## Finding the biaxial strain in the (0001) plane that gives CaLiGaAs2 (P3m1) a chosen density

Which biaxial strain in the (0001) plane gives CaLiGaAs2 (P3m1) a density of 4.377 g/cm³, within 0.010 g/cm³? Runs with SevenNet-l3i5+D3(BJ) in SevenNet 0.13.0 settle it. Calculations can be done at -3.6, -2.4, -1.2 and 0 % and at no other setting.

The first run, at 0 %, gives 4.319 g/cm³.
So far the result is too low. Because stretching a crystal usually lowers its density, the search moves to -1.2 %, which gives 4.381 g/cm³.
This meets the target of 4.377 g/cm³ within the tolerance, and the search ends after two runs.